# Which of the crystals that contain sodium meets a target band gap

The aim is to find, among 11 crystals that contain sodium, one with a band gap of 4.09 eV, give or take 0.10 eV. Candidates are calculated one by one with vdW-DF-C09 in SIESTA.

Already known for all candidates is the mean atomic mass, listed below.

```
candidate   structure  mean atomic mass (u)
BaNa2SiSe4      I-42m                    66
NaGaO2           R-3m                    31
NaSr2SiI         P4mm                    71
NaAg3I4         P-43m                   107
KNaZn2F6        Fm-3m                    31
NaLaTi2O6      P4/mmm                    35
NaScO2           R-3m                    25
NaGaSe2          R-3m                    63
NaAgO2           C2/m                    41
NaCNO             R3m                    16
NaNbO3            R3c                    33
```

Earlier results for crystals that contain sodium show that those with a higher mean atomic mass mostly have a smaller band gap, which helps guide the choice.

The search opens with BaNa2SiSe4, and the result is 2.44 eV. Too low, so the next pick has a lower mean atomic mass. That is NaLaTi2O6, at 35 u, and it comes out at 1.96 eV. The value for NaLaTi2O6 drifted away from the target despite its mean atomic mass. So mean atomic mass is not all that matters, and the search carries on. Since the value falls short, we turn to NaCNO, with a lower mean atomic mass of 16 u. The result is 4.43 eV. A linear estimate from the last two results points to a mean atomic mass of about 19 u. The closest remaining candidate is NaScO2 (25 u), which gives 4.04 eV. This is the crystal we were looking for, found after four runs.